### Search among films that contain indium for a given ionisation energy

Target ionisation energy: 4.645 eV, within 0.050 eV. Candidates: 13 films that contain indium. Calculated one by one, PBE+D3, SIESTA 5.4.2. Relaxation was done separately, with PBEsol. Band gap of the candidates, from earlier calculations:

```
candidate         crystal structure    film  band gap (eV)
In5SbAs4(100)                 I-4m2   8.8 Å          0.824
Cs2InAgF6(110)                Fm-3m  12.7 Å          2.262
In5Sb2P3(100)                 I-4m2   8.7 Å          0.773
AlInO3(11-20)                   R3c   5.2 Å          1.698
AlGaInN3(001)                  P2_1   4.9 Å          1.385
Ga5InP6(010)                     Cm  17.5 Å          1.030
AlInCdO4(11-20)                 R3m   5.0 Å          0.993
GaInP2(11-20)                  P3m1   6.0 Å          1.100
AlGaInSb3(11-20)               P3m1   8.9 Å          0.780
AlIn2SbAs2(010)                Imm2   4.3 Å          1.111
Ga2InSb2P(010)                 Imm2   4.3 Å          0.317
In5BiSb4(11-20)                 R3m   4.6 Å          1.115
Al2Ga2InP5(100)                Imm2   7.8 Å          1.114
```

Earlier results on films that contain indium: band gap and ionisation energy mostly rise together. A larger band gap usually means a higher ionisation energy. This guides which candidate to try.

1. Started with AlInCdO4(11-20). Got 5.550 eV.
2. Too high. Next comes Ga2InSb2P(010), whose band gap is smaller at 0.317 eV. Its result is 4.348 eV.
3. This is below the target, so a crystal with a larger band gap is next: In5Sb2P3(100), with 0.773 eV. It gives 4.528 eV.
4. Under target, so larger band gap next. Candidate In5SbAs4(100), band gap 0.824 eV. Result: 4.644 eV.

This is the one. We stop here.